**Finding the share of I replaced by Br that gives BiSeI (Pnma) the lattice parameter b we want**

Which share of I replaced by Br gives BiSeI (Pnma) a lattice parameter b of 4.269 Å, to within 0.004 Å? We find out by calculating with rev-vdW-DF2 in CP2K. The runs are limited to 0, 25, 50 and 75 %, and nothing in between.

The first run, at 75 %, gives 4.215 Å.

Starting at an end of the range, we get a value that is too low. That leaves one direction to search in. 25 % comes next and gives 4.268 Å.

This one lands close enough to 4.269 Å, inside the tolerance, and the search ends.